Among 12 crystals that contain lutetium, we look for a bulk modulus of 84.6 GPa, allowing 3.0 GPa. Candidates are calculated one after another with PBE in CP2K.

Earlier calculations give the formation energy of each candidate, listed below.

```
candidate     structure  formation energy (eV/atom)
LuTaO4             Cmmm                      -3.186
LaLuO3         P6_3/mmc                      -3.435
LuS           rock salt                      -1.895
LuGa2InO6         P-3m1                      -2.163
LuAl2       cubic Laves                      -0.490
LuNiSb     half-Heusler                      -0.841
LuCo2SiGe          I4mm                      -0.641
LuNiP      half-Heusler                      -0.950
Lu2Hf2O7          Fd-3m                      -3.552
Lu2InSbO6            R3                      -2.324
LuYO3              P3m1                      -3.488
LuTaO4         I4_1/amd                      -3.172
```

In earlier results for crystals that contain lutetium, candidates with a higher formation energy were mostly those with a lower bulk modulus. This informs which one we try next.

The first candidate is LuYO3, with a bulk modulus of 148.5 GPa.

The result is above the target. Next is LuNiSb, with a higher formation energy of -0.841 eV/atom, giving 95.5 GPa.

To bring the value down, the search moves to a higher formation energy and takes LuAl2 (-0.490 eV/atom), which gives 83.7 GPa.

This is the crystal we were after, which completes the search.